### Crystals of the CdI2 type: selection by Young's modulus

Which of 12 crystals of the CdI2 type has a Young's modulus of 67.21 GPa, within 8.00 GPa? The Young's modulus is calculated for one candidate at a time with PET-OMat-S in UPET. The following table gives, for each candidate, the mean nearest-neighbour distance as found in earlier calculations.

| candidate | mean nearest-neighbour distance (Å) |
|---|---|
| Hf2C | 2.2743 |
| Ag2O | 2.3393 |
| Co2Ag | 2.4868 |
| LiAg2 | 2.7661 |
| Ag2Cl | 2.7927 |
| TaRe2 | 2.7246 |
| Nb2Ge | 2.6675 |
| Ta2Ag | 2.6589 |
| PdTe2 | 2.7312 |
| NaGe2 | 2.7352 |
| SrSi2 | 2.6771 |
| Nb2C | 2.2038 |

In earlier results for crystals of the CdI2 type, those with a larger mean nearest-neighbour distance have mostly shown a lower Young's modulus. The search makes use of this.

The search begins with NaGe2, which gives 31.91 GPa. The result falls short of the target. The next candidate is therefore Ta2Ag, whose mean nearest-neighbour distance is smaller at 2.6589 Å, and it yields 104.06 GPa. The straight line through the two most recent results meets the target at a mean nearest-neighbour distance of about 2.6979 Å. Nearest of the rest is SrSi2, at 2.6771 Å, with a result of 93.06 GPa. The result exceeds the target. The next candidate is therefore PdTe2, whose mean nearest-neighbour distance is larger at 2.7312 Å, and it yields 70.18 GPa. With the target of 67.21 GPa met within the tolerance, the search ends here, after four runs, with this crystal.